The task: find the strain along [100] under uniaxial stress at which CdHg3Te3S (Pmm2) has a volume per atom of 34.242 Å³, to within 0.010 Å³. We compute with PBE in VASP. Only 0, +0.75, +1.5 and +2.25 % are available as settings for the runs.

A first run at 0 % returns 34.078 Å³. The current result is too low. We use the fact that stretching a crystal usually gives it more volume and choose +0.75 % as the next setting. This run gives 34.166 Å³. A straight line through the last two runs reaches the target at about +1.40 %. The nearest available setting, +1.5 %, gives 34.246 Å³. That is close enough to the target 34.242 Å³, and the search ends. It takes three runs in total.

Below, the runs appear in the order in which we perform them.

| strain (%) | volume per atom (Å³) |
|---|---|
| 0 | 34.078 |
| 0.75 | 34.166 |
| 1.5 | 34.246 |